Which of the crystals that contain scandium has the wanted effective electron mass

I looked for a crystal among 11 crystals that contain scandium with an effective electron mass of 0.76 mₑ within 0.03 mₑ, calculating one candidate at a time with LAK in VASP. Below is the minimum direct gap of each candidate, taken from earlier calculations.

| candidate | minimum direct gap (eV) |
|---|---|
| ScAl2B3N6 (P31m) | 4.3 |
| Sc2GaN3 (P-3m1) | 2.6 |
| KScTeS (R3m) | 1.8 |
| LaScAl2O6 (R32) | 4.3 |
| Sc4InN5 (I4/m) | 2.0 |
| ScInN2 (P4/mmm) | 1.6 |
| ScAl3N4 (Cm) | 4.4 |
| Sc2Al2InN5 (R-3m) | 2.9 |
| La2ScBiO6 (Fm-3m) | 0.7 |
| KScSn2O6 (Pmm2) | 2.5 |
| La2ScInO6 (Fm-3m) | 3.4 |

In earlier results for crystals that contain scandium, the effective electron mass was mostly larger where the minimum direct gap was larger. I took this as the guide for the search.

1. Sc2GaN3 comes first. The calculation gives 0.45 mₑ.
2. Since the value is too low, the next choice is La2ScInO6, whose minimum direct gap is larger at 3.4 eV. The result is 0.74 mₑ.

This crystal is the one being sought, so the search ends after two runs.